# Search for the biaxial strain in the (0001) plane at which Y2Ni12As7 (P-6) reaches a target volume per atom

It is to be determined at which biaxial strain in the (0001) plane the volume per atom of Y2Ni12As7 (P-6) reaches 13.68 Å³, within 0.02 Å³. This is answered by calculations with PET-OMat-S in UPET 0.3.1. No setting other than -1, 0, +1 and +2 % can be used in a run.

At +2 %, a value of 14.07 Å³ is obtained in the first run. The value obtained so far is too high. Since stretching a crystal usually gives it more volume, the next run is made with 0 %, which gives 13.82 Å³. A straight line through the last two runs reaches the target at about -1.1 %. The nearest available setting, -1 %, is used next and gives 13.68 Å³. This is within the tolerance around the target of 13.68 Å³, and the search is ended after three runs.

The runs are summarized in the following table in chronological order.

```json
[
  {"strain (%)": 2, "volume per atom (Å³)": 14.07},
  {"strain (%)": 0, "volume per atom (Å³)": 13.82},
  {"strain (%)": -1, "volume per atom (Å³)": 13.68}
]
```